Choice of a crystal with a prescribed surface energy from films with (100) faces

I searched 8 films with (100) faces for a surface energy of 1.8 J/m² within 0.1 J/m². The surface energy of each candidate was computed individually with r2SCAN in GPAW.

For each candidate, the mean nearest-neighbour distance was already available from earlier calculations. These values are as follows.

```
candidate	crystal structure	film	mean nearest-neighbour distance (Å)
ZrSiS(100)	P4/nmm	5.3 Å	2.56
Tl2CdGeTe4(100)	I-42m	8.3 Å	2.84
NaAlGe(100)	P4/nmm	6.2 Å	2.74
BaCdAsF(100)	P4/nmm	4.4 Å	2.59
NaAlSi(100)	P4/nmm	6.2 Å	2.71
HfSiSe(100)	P4/nmm	7.2 Å	2.60
YRh2Si2(100)	I4/mmm	8.0 Å	2.49
InCl(100)	Cmcm	6.4 Å	2.74
```

Earlier results show a tendency among films with (100) faces: a larger mean nearest-neighbour distance mostly goes with a lower surface energy. This served as a guide for the choice. A first calculation for NaAlSi(100) gave 0.8 J/m². To bring the value up, I chose BaCdAsF(100), whose mean nearest-neighbour distance is smaller at 2.59 Å. Its result was 0.6 J/m². The result for BaCdAsF(100) moved away from the target, against the rule of thumb, so the mean nearest-neighbour distance is not all that counts. As the result was below the target, the next candidate needed a smaller mean nearest-neighbour distance. YRh2Si2(100), with 2.49 Å, gave 2.0 J/m². The value was too high. ZrSiS(100) has a larger mean nearest-neighbour distance (2.56 Å) and gave 1.9 J/m². That places the crystal within the tolerance, and the search among the candidates ended there.